Which share of Sb replaced by As gives In4Sb3P (Pmm2) the lattice parameter c I wanted

I searched for the share of Sb replaced by As at which the lattice parameter c of In4Sb3P (Pmm2) comes to 6.26 Å, with a tolerance of 0.02 Å, running PBE in SIESTA. Runs are only possible at 0, 33.3, 66.7 and 100 %, so I'll stick to those.

I started at 100 % and got 6.14 Å. A run at one limit of the range gave a value that is too low. The search can only move inward from there. Next comes 66.7 %, with a result of 6.25 Å. Since this is within the tolerance, I ended the search here.